**A target band gap among crystals of space group C2/c**

Which of these 10 crystals of space group C2/c has a band gap of 3.5 eV, within 0.2 eV? We calculate the band gap one candidate at a time with PBE in CP2K. The atoms sit where a prior r2SCAN relaxation put them. For all candidates the mean atomic mass is known in advance:

| candidate | mean atomic mass (u) |
|---|---|
| NaMgAlSe3 | 52 |
| Ta3WC4 | 97 |
| Al2Si2O7 | 20 |
| Ta3NbN4 | 86 |
| Ta2VC3 | 75 |
| KSbS2 | 56 |
| Y3InN4 | 55 |
| ScAlO3 | 24 |
| YScSi2O7 | 27 |
| MgSiO3 | 20 |

Earlier results for crystals of space group C2/c show that those with a higher mean atomic mass mostly have a smaller band gap. We use this to choose the next candidate. The first candidate is Ta3NbN4, and its band gap comes out as 0.0 eV. Too low. We move to a lower mean atomic mass and take YScSi2O7, with 27 u, which gives 4.4 eV. Above the target, so a higher mean atomic mass is next: NaMgAlSe3 with 52 u. Result: 1.2 eV. After three runs, the picture is this: the rule points to a mean atomic mass somewhere from 27 u to 52 u, and we have no untried candidate inside that range. The nearest result came from YScSi2O7, with 4.4 eV.